Runs with HSE06@PBE in GPAW are used to find a crystal with a band gap of 1.190 eV, within 0.090 eV. There are 13 crystals of three elements to choose from, and they are calculated one at a time. A prior relaxation with rev-vdW-DF2 provided the structures for these calculations.

The following table gives the mean atomic mass of each candidate, known beforehand.

| candidate | mean atomic mass (u) |
|---|---|
| AlB2N3 (Fmm2) | 15.10 |
| Sb2Te2Se (R3m) | 115.54 |
| Mo4Te3Se5 (Pm) | 96.79 |
| Ge2PBr (Pmn2_1) | 64.03 |
| CdPbSe2 (Pmn2_1) | 119.39 |
| Ga7InN8 (Cmm2) | 44.68 |
| B6PN5 (P-62m) | 13.82 |
| WMoSe4 (P-6m2) | 99.28 |
| Mo4Se7S (Pm) | 80.72 |
| Ga2InN3 (P6_3/mcm) | 49.38 |
| W2Te3Se (P-3m1) | 138.24 |
| HfSnS4 (P-3m1) | 70.91 |
| GePbS3 (P2_1/c) | 75.20 |

For crystals of three elements, earlier results link mean atomic mass and band gap. A higher value of one mostly comes with a lower value of the other. The choice of candidates follows this. W2Te3Se is calculated first. It gives 0.970 eV. The target is higher than this. A lower mean atomic mass is needed. Sb2Te2Se, with 115.54 u, yields 0.317 eV. The value for Sb2Te2Se moved away from the target. This shows that the mean atomic mass is only part of the picture. The search proceeds. Because the last result is too low, Mo4Se7S is chosen next for its lower mean atomic mass, 80.72 u. It yields 1.261 eV. This is within the tolerance. This crystal is the one sought.